## Search over biaxial strain in the (111) plane for a target density of states near the Fermi level of CeN (rock salt)

The density of states near the Fermi level of CeN (rock salt) was to be brought to 1.68 states/eV per atom, within 0.01 states/eV per atom, by choice of the biaxial strain in the (111) plane. The runs used PBEsol+D3(BJ)+SOC in GPAW 26.7.0. The crystal structures had been relaxed with r2SCAN beforehand. Only the settings -1, -0.5, 0, +0.5 and +1 % were available for the runs.

At +0.5 %, the first run gave 1.63 states/eV per atom. The result fell short of the target, but a single run gave no direction. A second run at −0.5 % gave 1.53 states/eV per atom. A linear estimate from the last two runs put the target at about +1.00 %. The run was made at +1 %, the nearest available, and gave 1.68 states/eV per atom. This was close enough to 1.68 states/eV per atom, and the search was closed after three runs.